The aim was to find the thickness of a film with (10-10) faces at which the band gap of GaSb (wurtzite) came to 1.819 eV, within 0.050 eV. The runs used HSE06@PBE in GPAW. Before these calculations, the crystal structures had been relaxed with PBEsol. Only a fixed set of settings was available for the simulations: 3.7, 7.5, 11.2 and 14.9 Å.

At 11.2 Å, the starting point, the result was 0.907 eV. That was too low, and a single run could not show which way to go, so a second run followed at 14.9 Å. It gave 0.899 eV.

Moving away from the target prompted a turn to 7.5 Å, giving 1.059 eV. The result moved toward the target without reaching it, so the search continued to 3.7 Å, which gave 1.802 eV. That was close enough to 1.819 eV, and the search ended after four runs.